## Searching crystals that contain scandium for a chosen volume per atom

Using SevenNet with SevenNet-l3i5, the volume per atom is calculated for one candidate at a time, to find which of 12 crystals that contain scandium has a value of 12.405 Å³, within 0.400 Å³. Each candidate's mean atomic mass is known in advance and appears in the table below.

| candidate | structure | mean atomic mass (u) |
|---|---|---|
| Sc5Al2Sb7 | C2/m | 81 |
| ScZr2AgO6 | I-42m | 43 |
| Rb2KScF6 | I4/m | 37 |
| KScHf2O6 | P4/mmm | 54 |
| CaSc2HfO6 | R3 | 40 |
| ScInSi2O7 | C2 | 30 |
| CuScO2 | P3m1 | 35 |
| ScGaN2 | P3m1 | 36 |
| ScAl | CsCl type | 36 |
| KScNb2O6 | P4/mmm | 37 |
| Y4MgScOs2 | R-3m | 101 |
| Sc2Si2O7 | C2/m | 23 |

The choice of candidates was guided by a trend seen in earlier results for crystals that contain scandium: those with a higher mean atomic mass mostly have a larger volume per atom.

The first candidate is ScGaN2, and its volume per atom comes out as 13.212 Å³. This is too high, so the next candidate has a lower mean atomic mass: ScInSi2O7, with 30 u. It gives 12.140 Å³. Since this lies within the tolerance, this crystal is the one being searched for.